We ask at which biaxial strain in the (001) plane the density of states near the Fermi level of TaCo3Ru3W (P4mm) reaches 0.896 states/eV per atom, within 0.005 states/eV per atom, and answer this with PBEsol+SOC calculations in GPAW. Structural relaxation was carried out separately, with r2SCAN, ahead of these calculations. Runs are available at -1.5, -0.75, 0, +0.75 and +1.5 % and at no other settings.

At −1.5 %, the starting point, the result is 0.846 states/eV per atom. Because the first run was already at a limit of the range and came out too low, the remaining choices all fall on one side. −0.75 % was next in line and produced 0.871 states/eV per atom. Following a straight line through the two most recent runs, we expect the target around 0.00 %. At 0 %, the nearest available setting, we obtain 0.896 states/eV per atom. This is close enough to 0.896 states/eV per atom to satisfy the tolerance, and the search stops at this point.